Band gap of Li2TaCo3O8 (R-3m) as a function of strain along [0001] under uniaxial stress

We want the strain along [0001] under uniaxial stress at which Li2TaCo3O8 (R-3m) has a band gap of 2.437 eV, to within 0.004 eV. The runs below use GLLB-SC in GPAW 26.7.0. The structures used here were first relaxed with PBEsol. The tabulated values were then calculated on those fixed structures. For this question, the choice is limited to -2, -1, 0, +1 and +2 %, since those are the only settings at which runs are possible.

A first calculation at +1 % returns 2.417 eV.
That is too low, and a single run does not tell us which way to move. A second run at 0 % gives 2.439 eV.
This falls inside the tolerance, so no further runs are needed. In total the search took two runs.
By interpolation between the runs, the value would hit 2.437 eV exactly at roughly +0.09 %.